This search goes through 13 crystals of four elements, one at a time, until one shows a band gap of 1.57 eV within 0.05 eV. Method: PBE0@PBE in GPAW. Geometries come from an earlier relaxation with r2SCAN+D3(BJ).

Candidates with their known mean atomic mass:

\begin{tabular}{lrr}
\hline
candidate & structure & mean atomic mass (u) \\
\hline
Bi2Sb2Te5S & Cm & 133 \\
WMoSeS3 & Cm & 76 \\
HfSnSe2S2 & P3m1 & 87 \\
ZrSn2Se3S3 & Cm & 74 \\
Zr2Hf3SeS9 & Cm & 72 \\
WMoTeS3 & Pm & 84 \\
ZrSnSe2S2 & P3m1 & 72 \\
Ga8TeSe6S & Cm & 74 \\
WMoTe2S2 & Cm & 100 \\
ZrSn2SeS5 & P3m1 & 63 \\
SiSnSe3S & P3m1 & 69 \\
Mo4Te2SeS5 & Cm & 73 \\
BiSb3Te3Se3 & Cm & 119 \\
\hline
\end{tabular}

Earlier results for crystals of four elements show that those with a higher mean atomic mass mostly have a smaller band gap. This guides the choice.

Starting with Zr2Hf3SeS9: 2.38 eV.

Since the value is too high, WMoTe2S2 is tried next for its higher mean atomic mass of 100 u. It gives 1.60 eV.

That matches the target of 1.57 eV within the tolerance. Search done after two runs.